**Search for a given heat capacity at 300 K in crystals that contain yttrium**

One candidate at a time, PET-OMAD-S runs in UPET 0.3.1 look for a crystal among 10 crystals that contain yttrium with a heat capacity at 300 K of 23.30 J/(K·mol of atoms), within 0.20 J/(K·mol of atoms). Already known for all candidates is the mean atomic mass:

| candidate | structure | mean atomic mass (u) |
|---|---|---|
| YGaN2 | P3m1 | 47 |
| YSc2N3 | P-3m1 | 37 |
| YSc3Ag4 | Im-3m | 82 |
| YNi2Si2 | I4/mmm | 52 |
| Y3ScSb4 | Pm-3m | 100 |
| YPd2Si2 | I4/mmm | 72 |
| LiYSe2 | R-3m | 63 |
| YSc2InN4 | R-3m | 44 |
| YSb | rock salt | 105 |
| YMg2B6 | R-3m | 22 |

Earlier results for crystals that contain yttrium show that a higher mean atomic mass mostly goes with a higher heat capacity at 300 K, which guides the choice. The search starts with YGaN2, which gives 19.69 J/(K·mol of atoms). To go up, the next choice is YSc3Ag4, whose mean atomic mass of 82 u is higher. It gives 24.83 J/(K·mol of atoms). Linear estimate: a mean atomic mass of about 72 u. Nearest remaining candidate YPd2Si2 (72 u), result 23.23 J/(K·mol of atoms). This crystal fits the target, so the search stops here.